### Search over share of Sc replaced by Al for a target formation energy of YSc4GaN6 (C2)

At which share of Sc replaced by Al does the formation energy of YSc4GaN6 (C2) reach -0.922 eV/atom, within 0.030 eV/atom? PBE calculations in the unnamed code answer this. Calculations are available only at 0, 25, 50 and 100 %.

A first calculation at 25 % yields -1.305 eV/atom. The value is below the target. With one point the direction is unknown, so the next run is at 0 %, giving -1.467 eV/atom. Drawing a straight line through the last two runs puts the target near 84 %. The closest available setting is 100 %, which gives -0.937 eV/atom. This satisfies the tolerance. No more settings are tried.